One at a time, 12 crystals of four elements are calculated with PBE in VASP until one has a bulk modulus of 184.0 GPa, within 6.0 GPa.

Earlier calculations give the volume per atom of each candidate:

| candidate | structure | volume per atom (Å³) |
|---|---|---|
| MgZnCd2Te4 | Cm | 34.07 |
| Ti2PdPtSi2 | Pmn2_1 | 14.95 |
| TiAl5CoMo | P4/mmm | 14.70 |
| Ga2In3As4P | R3m | 26.66 |
| Al5As2PN2 | R3m | 17.38 |
| NiPtRh2Pb8 | P422 | 23.13 |
| Zn5HgTe4Se2 | P3m1 | 28.67 |
| V2SiS2N2 | P-6m2 | 11.69 |
| CsLiCrO4 | F-43m | 19.91 |
| TaNbP2O10 | P4mm | 12.39 |
| Mg2ZnCdS4 | I-42m | 22.98 |
| Ga4SbAsP2 | Amm2 | 23.73 |

For crystals of four elements, earlier results link a larger volume per atom to lower values of bulk modulus in most cases, which guides the choice of candidate.

1. The first candidate is MgZnCd2Te4, with a bulk modulus of 36.6 GPa.
2. Too low. Moving to a smaller volume per atom, the next candidate is TiAl5CoMo (14.70 Å³), which yields 135.1 GPa.
3. That is too low, so a crystal with a smaller volume per atom comes next: V2SiS2N2, with 11.69 Å³. It gives 184.3 GPa.

The search therefore ends here with the crystal sought.